Search over strain along [010] under uniaxial stress for a target minimum direct gap in MgZnSi2O6 (Cm)

At which strain along [010] under uniaxial stress does the minimum direct gap of MgZnSi2O6 (Cm) reach 3.665 eV, within 0.007 eV? Calculations with optB88-vdW in SIESTA 5.4.2 answer this. Before the calculations, each structure was relaxed with PBEsol. Runs are possible only at -1, 0, +1 and +2 %.

A first calculation at 0 % returns 3.769 eV.

With the value above target and no direction yet known, a run at -1 % follows and yields 3.808 eV.

Drawing a straight line through the last two points puts the target near +2.7 %, so +2 % comes next and gives 3.664 eV.

That meets the target of 3.665 eV: +2 %, with 3.664 eV, after three runs.